This search concerns MnBe2 (P6_3/mmc). We want its density to come to 5.004 g/cm³, within 0.009 g/cm³, by choosing the biaxial strain in the (0001) plane. Each setting is calculated with PBEsol in VASP. The calculations can be done only at -0.8, 0, +0.8 and +1.6 %.

The first setting tried is 0 %. It yields 4.946 g/cm³. So far the result is too low. Since stretching a crystal usually lowers its density, we move to -0.8 %. The result is 5.010 g/cm³. This value is close enough to the target. No further runs are needed.